## Finding a crystal with a chosen band gap among crystals that contain silver

We have 14 crystals that contain silver. We want one with a band gap of 0.943 eV, give or take 0.070 eV. Each candidate is calculated in turn with AM05 in Quantum ESPRESSO. The crystal structures were relaxed beforehand with PBEsol. The candidates and their known mean atomic mass:

| candidate | structure | mean atomic mass (u) |
|---|---|---|
| TaAgO3 | cubic perovskite | 67.4 |
| AgNbO3 | cubic perovskite | 49.8 |
| NaAl2AgSe4 | I-4 | 62.6 |
| TlAgI2 | I4/mcm | 141.5 |
| Li4Ag2BiSb | P4/mmm | 71.8 |
| AgPd3 | I4/mmm | 106.8 |
| AlAgTe2 | I-42d | 97.5 |
| InAgS2 | R-3m | 71.7 |
| Cs2GaAgCl6 | Fm-3m | 65.6 |
| In2Ni3Ag3 | Pm | 91.2 |
| Ni3Ag3Sn2 | Pm | 92.1 |
| K2AgP | Cmcm | 54.3 |
| CdAg3 | P6_3/mmc | 109.0 |
| Ag3As | P6_3/mmc | 99.6 |

Earlier results on crystals that contain silver help here. Where the mean atomic mass is higher, the band gap is mostly smaller. The next candidate is chosen on this basis. The first candidate is TaAgO3. Its band gap comes out as 1.625 eV. We are above the target. We pick a crystal with a higher mean atomic mass. That is Ni3Ag3Sn2, with 92.1 u, and it gives 0.000 eV. Drawing a straight line through the last two results gives about 77.8 u for the mean atomic mass. Of those left, Li4Ag2BiSb (71.8 u) is nearest: 0.000 eV. The last result is too low. So the next candidate has a lower mean atomic mass: InAgS2, at 71.7 u. It gives 0.959 eV. This is the crystal we wanted. No further candidates are needed.